I wanted to find out which of 9 crystals that contain antimony had an elastic constant C11 of 214.7 GPa, within 4.0 GPa. The candidates were calculated one at a time with MACE-MPA-0 in MACE 0.3.16.

Before the search, the mean nearest-neighbour distance of each candidate was collected from earlier calculations:

| candidate | mean nearest-neighbour distance (Å) |
|---|---|
| AlSb (Pa-3) | 2.680 |
| ZrZn4Sb2As2 (P4/mmm) | 2.693 |
| Al2GaB3Sb6 (P3m1) | 2.410 |
| SrSbNO2 (I4/mcm) | 2.176 |
| GaIn2SbAs2 (I-4m2) | 2.645 |
| Al2Ga2Sb3P (R3m) | 2.567 |
| Lu4CoNiPt2Sb4 (R3m) | 2.720 |
| AuSbTe2 (R-3m) | 3.004 |
| Ba3CaSb2O (P4/mmm) | 2.842 |

The choice was guided by earlier results for crystals that contain antimony, in which a larger mean nearest-neighbour distance was mostly found together with a lower elastic constant C11. The first candidate was Ba3CaSb2O, with a calculated elastic constant C11 of 33.2 GPa. Since the result was below the target, I moved to a smaller mean nearest-neighbour distance and took SrSbNO2 (2.176 Å). This gave 214.9 GPa. This crystal was therefore the one sought, found after two runs.